The aim is to find, among 15 crystals of three elements, one with a band gap of 7.130 eV, give or take 0.200 eV. Candidates are calculated one by one with G0W0@PBE in VASP. Before these calculations, the crystal structures were relaxed with r2SCAN.

Already known for all candidates is the mean atomic mass, listed below.

| candidate | structure | mean atomic mass (u) |
|---|---|---|
| CsPbI3 | cubic perovskite | 144.2 |
| Si2SnO6 | C2 | 30.1 |
| Sr2PdO3 | Immm | 54.9 |
| Ga4As3P | P-43m | 66.8 |
| SnSiO4 | F-43m | 35.1 |
| AlInO3 | R-3 | 38.0 |
| CsZnCl3 | cubic perovskite | 60.9 |
| Mg2ZnO3 | P-3m1 | 27.0 |
| Cs2TeCl6 | Fm-3m | 67.3 |
| AlGa2As3 | I-4m2 | 65.2 |
| TiSi2O6 | C2 | 22.2 |
| TlClO4 | F-43m | 50.6 |
| NaLiCl2 | P4/mmm | 25.2 |
| Si5SnC6 | C2 | 27.6 |
| SnCN2 | R-3m | 39.7 |

The choice is guided by a trend seen earlier for crystals of three elements: those with a higher mean atomic mass tend to have a smaller band gap.

Candidate one is SnCN2, and it gives 0.893 eV. The result is below the target. Moving to a lower mean atomic mass, we try TiSi2O6 (22.2 u), which gives 7.204 eV. That is a match, which ends the search after two runs.